**Choice of share of O replaced by S for a required lattice parameter a in YAuO2 (R-3m)**

Task: find the share of O replaced by S at which the lattice parameter a of YAuO2 (R-3m) reaches 3.7282 Å, within 0.0300 Å. Calculations use PBEsol in the unnamed plane-wave code. The run grid is fixed at 0, 25, 50 and 100 %. Points between these settings cannot be run.

Run 1 at 25 % gives 3.6681 Å. Below target. We try 0 % to learn which way to move. It gives 3.5349 Å. The change made it worse. We reverse and run at 50 %. It gives 3.7353 Å. This falls within the tolerance, and the search is done. Interpolated estimate for exactly 3.7282 Å: about 47.4 %.

The runs above are summarized in the table below, oldest first.

| share replaced (%) | a (Å) |
|---|---|
| 25 | 3.6681 |
| 0 | 3.5349 |
| 50 | 3.7353 |